The goal is to find the biaxial strain in the (0001) plane at which the mean nearest-neighbour distance of GaInSbP (P3m1) comes to 2.511 Å, give or take 0.001 Å. The tool for this is PBE, run in Quantum ESPRESSO. Runs were possible at a fixed set of values, namely -0.5, 0, +0.5 and +1 %.

The first run, at 0 %, gives 2.516 Å.

So far the value is too high. Physics tells us that stretching a crystal usually moves its atoms apart. That points the search toward -0.5 %. The run there gives 2.511 Å.

The search ends at -0.5 %, with a value of 2.511 Å. It met the target after two runs.